**Effect of thickness of a film with (100) faces on the electron affinity of Al4GaAs5 (I-4)**

Calculations with PBE+D3 in VASP were run to find the thickness of a film with (100) faces that brings the electron affinity of Al4GaAs5 (I-4) to 4.299 eV, within 0.010 eV. Structural relaxation preceded the calculations and was done with PBEsol. Calculations can only be run at 4.5, 9, 13.5 and 18 Å.

The first run, at 13.5 Å, gives 4.333 eV.

Too high so far. A single run cannot show the direction, so the next run is at 9 Å, which gives 4.335 eV.

Turning the other way, to 18 Å, yields 4.294 eV.

That is close enough to 4.299 eV, so the search stops after three runs.

Listed in the following table are all runs, in the order they were made.

| thickness (Å) | electron affinity (eV) |
|---|---|
| 13.5 | 4.333 |
| 9 | 4.335 |
| 18 | 4.294 |